### Determination of the thickness of a film with (110) faces at which YScN2 (P4/mmm) attains a specified minimum direct gap

The thickness of a film with (110) faces at which the minimum direct gap of YScN2 (P4/mmm) reaches 0.86 eV, within 0.02 eV, is sought. It is determined by calculations with HSE03 in VASP. The calculations were performed on structures previously relaxed at the PBE level. No settings other than 4.7, 7.1, 9.5 and 11.8 Å are available for runs.

At 7.1 Å, a value of 0.95 eV is obtained. Too high a value is obtained, and with one run alone the direction cannot be judged. A second run at 4.7 Å gives 1.24 eV. The last step went in the wrong direction, so 9.5 Å, on the other side, is tried next. It gives 0.93 eV. The change was in the right direction but too small. A run further on, at 11.8 Å, gives 0.86 eV. The tolerance is met, and no further runs are needed. In all, four runs were made.

A complete record of the runs, arranged in the order of execution, is given in the table below.

```
thickness (Å)  minimum direct gap (eV)
7.1                               0.95
4.7                               1.24
9.5                               0.93
11.8                              0.86
```